The aim here is to find the pressure for which GaB3N4 (Imm2) has a band gap of 1.34 eV, to within 0.04 eV. Calculations were carried out with VASP at the r2SCAN+D4 level. Runs are available at 0, 2, 4, 6 and 8 GPa and at no other settings.

We began at 0 GPa, which yields 1.94 eV. Since the first run was made at an extreme setting and the value obtained was too high, the remaining settings all lie on one side. Of these, 2 GPa is the next, and it gives 1.68 eV. A linear estimate based on the last two points places the target near 4.6 GPa. We therefore ran at 4 GPa, the closest setting available, and obtained 1.50 eV. From the last two runs, a linear estimate puts the target at approximately 5.8 GPa. At 6 GPa, the closest available setting, the value is 1.33 eV. With the target of 1.34 eV now matched within the tolerance, the search ends after four runs.